To find the biaxial strain in the (0001) plane at which the in-plane stress of Bi2S3 (R-3m) comes to -1.5 GPa, give or take 0.2 GPa, I did a series of r2SCAN+D4 runs in VASP 6.6.1. I have -1.5, -0.75, +0.75 and +1.5 % to choose from when setting up runs, and nothing in between.

I started at -0.75 %, which gives -0.8 GPa. The result so far is too high. Since more stretching needs more tensile stress, I moved to -1.5 %, which gives -1.6 GPa. That is within the tolerance, so the search ends here. An interpolation between the runs puts exactly -1.5 GPa at about -1.406 %.